This section follows a search for the biaxial strain in the (100) plane that gives YSc2N3 (P4/mmm) a strain normal to the plane of 0.4 %, within 0.1 %, the strain normal to the plane being calculated with LDA in Quantum ESPRESSO. Runs are possible at no settings other than -1.5, -0.75, +0.75 and +1.5 %, so the question can be answered only to within the spacing of this set.

The first run, at +1.5 %, gives -0.7 %. It is known that a crystal that is stretched in a plane usually gets thinner across it. With the current value too low, this fixes the side on which the search must continue, and the run with -0.75 % returned 0.4 %. With this value inside the tolerance, the search comes to an end.